At which biaxial strain in the (0001) plane does the maximum zone-centre phonon frequency without LO shift of GaInP2 (R3m) come to 331.63 cm⁻¹, within 0.50 cm⁻¹? We answer this with PBE runs in CP2K 2026.2. The only settings we can calculate are -0.75, 0, +0.75 and +1.5 %.

The run at 0 % gives 338.43 cm⁻¹. The result lies above the target. To find out which way to go, we run at -0.75 % and get 342.50 cm⁻¹. We fit a straight line to the last two runs, which hits the target near +1.25 %. The run at +1.5 %, closest to that, gives 331.67 cm⁻¹. The value is close enough to 331.63 cm⁻¹, so the search closes after three runs.

All runs so far appear here in order:

```
strain (%)  max. phonon at Γ, no LO shift (cm⁻¹)
0                                         338.43
-0.75                                     342.50
1.5                                       331.67
```